I searched for the pressure that gives Ti2GeC (P6_3/mmc) a change in volume per atom of -4.8 %, accepting a deviation of 0.2 %. All runs used PBEsol with the unnamed plane-wave code. It should be said that the calculations are restricted to 3, 6, 9 and 12 GPa.

At 12 GPa, the calculation gives -6.0 %.

With the first run at the end of the available range giving a value that is too low, all remaining settings lie on one side of it. Of these, 6 GPa is tried next and gives -3.3 %.

Linearly, the target would be reached at about 9.3 GPa. The nearest setting available is 9 GPa, and it yields -4.7 %.

With the result inside the tolerance, the search stops at this point.